### On the choice of compressive stress along z that gives CdSiP2 (chalcopyrite) a desired volume per atom

Calculations with PBE in the unnamed plane-wave code are used to determine the compressive stress along z at which CdSiP2 (chalcopyrite) attains a volume per atom of 21.71 Å³, to within 0.02 Å³. The search is confined to the settings -2, -1, 0 and 0.5 GPa, since these are the only ones at which a run can be made.

A first calculation at 0 GPa yields 21.67 Å³. This is too low, and since a single run does not show which way to go, a second run is made at -2 GPa. It gives 21.88 Å³.

With the target bracketed by the runs at -2 GPa and 0 GPa, the next setting is -1 GPa, lying between them. It yields 21.77 Å³. With -1 GPa and 0 GPa adjacent among the available settings and their results lying on opposite sides of 21.71 Å³, no setting remains that could satisfy the tolerance. The nearest result, 21.67 Å³, comes from 0 GPa. A linear estimate between the two suggests that the target would be met at about -0.40 GPa.

The runs described above are collected in the following table in the order in which they were carried out.

```json
[
  {"stress (GPa)": 0, "volume per atom (Å³)": 21.67},
  {"stress (GPa)": -2, "volume per atom (Å³)": 21.88},
  {"stress (GPa)": -1, "volume per atom (Å³)": 21.77}
]
```